### Identifying one of the films that contain phosphorus with a specified ionisation energy

This entry records a search among 15 films that contain phosphorus for one with an ionisation energy of 5.513 eV, to within 0.050 eV. Candidates are calculated one after another using PBE in VASP.

For each candidate, the mean nearest-neighbour distance is available from earlier work and is summarised here.

```json
[
  {"candidate": "Al4Bi2SbP(11-20)", "crystal structure": "P3m1", "film": "8.7 Å", "mean nearest-neighbour distance (Å)": 2.586},
  {"candidate": "Al2InP3(11-20)", "crystal structure": "P3m1", "film": "4.0 Å", "mean nearest-neighbour distance (Å)": 2.344},
  {"candidate": "Mg2PBr(11-20)", "crystal structure": "R3m", "film": "12.7 Å", "mean nearest-neighbour distance (Å)": 2.482},
  {"candidate": "Ga4InP5(100)", "crystal structure": "Imm2", "film": "5.9 Å", "mean nearest-neighbour distance (Å)": 2.382},
  {"candidate": "GaIn2As2P(11-20)", "crystal structure": "P3m1", "film": "8.4 Å", "mean nearest-neighbour distance (Å)": 2.522},
  {"candidate": "AlB2AsP2(11-20)", "crystal structure": "P3m1", "film": "3.5 Å", "mean nearest-neighbour distance (Å)": 1.967},
  {"candidate": "Al3As2P(100)", "crystal structure": "I-4m2", "film": "4.0 Å", "mean nearest-neighbour distance (Å)": 2.365},
  {"candidate": "Mg3P2(111)", "crystal structure": "Pn-3m", "film": "13.9 Å", "mean nearest-neighbour distance (Å)": 2.559},
  {"candidate": "AlIn2SbP2(010)", "crystal structure": "Imm2", "film": "4.3 Å", "mean nearest-neighbour distance (Å)": 2.488},
  {"candidate": "AlB2P3(11-20)", "crystal structure": "P3m1", "film": "3.4 Å", "mean nearest-neighbour distance (Å)": 1.940},
  {"candidate": "GaInP2(11-20)", "crystal structure": "R3m", "film": "6.1 Å", "mean nearest-neighbour distance (Å)": 2.412},
  {"candidate": "Al3Ga2As2P3(11-20)", "crystal structure": "R3m", "film": "4.0 Å", "mean nearest-neighbour distance (Å)": 2.342},
  {"candidate": "KLi2PS4(100)", "crystal structure": "I-42m", "film": "9.8 Å", "mean nearest-neighbour distance (Å)": 2.307},
  {"candidate": "AlGa4P5(100)", "crystal structure": "I-4", "film": "13.1 Å", "mean nearest-neighbour distance (Å)": 2.383},
  {"candidate": "Ga2In2AsPN2(11-20)", "crystal structure": "–", "film": "8 Å, P at the surface", "mean nearest-neighbour distance (Å)": 2.085}
]
```

Among films that contain phosphorus, a larger mean nearest-neighbour distance has in earlier results mostly gone with a lower ionisation energy, and the selection is made accordingly.

The first calculation, for AlIn2SbP2(010), yielded 4.499 eV.

Too low. Following the rule of thumb, Ga2In2AsPN2(11-20) was chosen next for its smaller mean nearest-neighbour distance of 2.085 Å, and it gave 5.227 eV.

The result falls short of the target. The next candidate is therefore AlB2AsP2(11-20), whose mean nearest-neighbour distance is smaller at 1.967 Å. Its result was 5.633 eV.

After three runs, no crystal meeting the condition has been found. The results and the search rule together place the mean nearest-neighbour distance of the wanted crystal between 1.967 Å and 2.085 Å, a range that no remaining candidate occupies. Nearest to the target of 5.513 eV was AlB2AsP2(11-20), with 5.633 eV.